For AlAuTeSe (P4/nmm), the biaxial strain in the (001) plane giving a volume per atom of 23.195 Å³ within 0.008 Å³ is located with rev-vdW-DF2 calculations in VASP 6.6.1. The settings available for runs are limited to -1.5, -1, -0.5 and 0 %.

At 0 %, a value of 23.312 Å³ is obtained. It is known that stretching a crystal usually gives it more volume. With the current value too high, −0.5 % was therefore chosen next, and 23.247 Å³ was obtained.

A linear estimate from the last two runs puts the target near −0.90 %. At −1 %, the closest setting available, 23.195 Å³ is obtained. The target is met at −1 % with 23.195 Å³. In all, three runs were made.